We look for the strain along [001] under uniaxial stress at which Ta5WC6 (Cmmm) has a mean nearest-neighbour distance of 2.2017 Å. A result within 0.0020 Å of this counts as a match. All runs use PBE in GPAW 26.7.0. It helps to know from the start that runs are possible only at -1.5, -1, -0.5 and 0 % and at no setting in between.

The search starts at 0 %, where the result is 2.2231 Å. At this point the result is too high. Here a basic fact helps us: stretching a crystal usually moves its atoms apart. Following it, we choose -0.5 % for the next run and obtain 2.2155 Å.

A linear estimate from the last two runs puts the target at about -1.41 %. The nearest setting we can use is -1.5 %, which gives 2.1952 Å. The last two runs define a straight line, and that line reaches the target near -1.18 %. The closest setting on offer is -1 %. It gives 2.2063 Å. Between -1.5 % and -1 % there is no further setting to try, and the target of 2.2017 Å falls between their results. Since neither lies within the tolerance, no setting matches. Of the two, -1 % comes closest, giving 2.2063 Å. Joining the two results by a straight line, we would reach the target at about -1.21 %.

Here is a summary of each run in this example, in the same order as they were carried out.

| strain (%) | mean nearest-neighbour distance (Å) |
|---|---|
| 0 | 2.2231 |
| -0.5 | 2.2155 |
| -1.5 | 2.1952 |
| -1 | 2.2063 |